### Selection from crystals that contain aluminium by effective hole mass

Which of 12 crystals that contain aluminium has an effective hole mass of 0.831 mₑ, within 0.020 mₑ? Candidates were calculated one at a time with HISS in the unnamed plane-wave code. Relaxation of the structures had been done with HSE06, ahead of the calculations listed here. Earlier calculations had already given the band gap of every candidate. These values are listed below.

```
candidate                  band gap (eV)
La3LuAl4O12 (Im-3m)                5.610
LaLuAl2O6 (P4/mmm)                 5.517
ZnAlPS (R3m)                       3.373
Al3AgP2Te2 (P-4m2)                 1.487
LuAlO3 (cubic perovskite)          5.496
Al6Ag2AsP3Te4 (Fmm2)               1.545
LaAlO3 (cubic perovskite)          5.646
Al2Ga3SbP4 (R3m)                   0.871
Al3AgAsPTe2 (I2_12_12_1)           1.610
Al3AgAs2Te2 (P-4m2)                1.821
LaLu3Al4O12 (Im-3m)                5.534
Al6Ag2As3PTe4 (Fmm2)               1.715
```

The candidates were ordered using earlier results for crystals that contain aluminium: in those, a larger band gap mostly meant a larger effective hole mass. The search began with Al3AgP2Te2, which gave 0.598 mₑ. Since the value fell short of the target, ZnAlPS, with its larger band gap of 3.373 eV, was taken next, giving 0.377 mₑ. Against the rule of thumb, ZnAlPS took the result further from the target. The band gap was clearly not the only factor, and the search continued. Being too low, the result pointed to a larger band gap. LaAlO3 (5.646 eV) was calculated next and gave 0.832 mₑ. This was the crystal that was sought, and the search stopped after three runs.